Finding the biaxial strain in the (001) plane that gives Ta2Cd2O7 (Fd-3m) a target in-plane stress

For Ta2Cd2O7 (Fd-3m), find the biaxial strain in the (001) plane that gives an in-plane stress of -7.596 GPa, to within 0.700 GPa. You compute each setting with CHGNet 0.3.0 in the chgnet package. For this task, you pick your runs from -3, -1.5, +1.5 and +3 % and from nothing else.

You start at +1.5 % and obtain 3.800 GPa. The current value is too high. From physics we know that more stretching needs more tensile stress, so -1.5 % is the sensible next choice. It yields -3.777 GPa. A linear estimate from the last two runs points to about -3.0 %. You take the closest setting, -3 %, and get -7.764 GPa. With this result the search is complete.